### Setting the volume per atom of AlSb (wurtzite) with the biaxial strain in the (0001) plane: a worked example

Our task concerns AlSb (wurtzite). We look for the biaxial strain in the (0001) plane at which its volume per atom is 29.03 Å³, within 0.03 Å³. The calculations use CHGNet 0.3.0+D3(BJ) and run in the chgnet package. Only the following settings can be chosen for a run: 0, +0.75, +1.5 and +2.25 %.

The first run is at +2.25 %. It gives 29.30 Å³.

The current value is too high. Here the physics helps, since stretching a crystal usually gives it more volume. The next setting is therefore +0.75 %. It gives 28.88 Å³.

From the last two runs, a linear estimate gives about +1.29 %. The nearest available setting is +1.5 %. It yields 29.04 Å³.

We have hit the target within the tolerance. The search is over.